Tuning the minimum direct gap of AlGa5N6 (P31m) by biaxial strain in the (0001) plane

For AlGa5N6 (P31m) I looked for the biaxial strain in the (0001) plane that gives a minimum direct gap of 1.952 eV, accepting a deviation of up to 0.030 eV. The calculations were done with LDA in GPAW 26.7.0. For this check, calculations are possible at 0, +1.5, +3 and +4.5 % only, and I cannot add intermediate settings.

The first run, at 0 %, gives 2.389 eV. The first run was at the end of the setting range, and its value was too high. With only one direction left, I moved to +3 %, which gave 1.950 eV. This value is acceptable, and I stopped the search.